Task: find the biaxial strain in the (001) plane at which the Poisson's ratio of Si2GeSn (P-4m2) reaches 0.2361, within 0.0008. Calculations use PBEsol in Quantum ESPRESSO 7.5. No settings other than -1.5, -1, -0.5 and 0 % can be run.

Starting at -1.5 %, the result is 0.2465. Setting -1 % was chosen next. The first run, at the end of the available range, had given a value above the target, which leaves only settings on one side. The run with -1 % gives 0.2409. The last two runs, joined by a straight line, point to roughly -0.57 %. Run at -0.5 %: 0.2360. This agrees with the target within tolerance, which ends the search.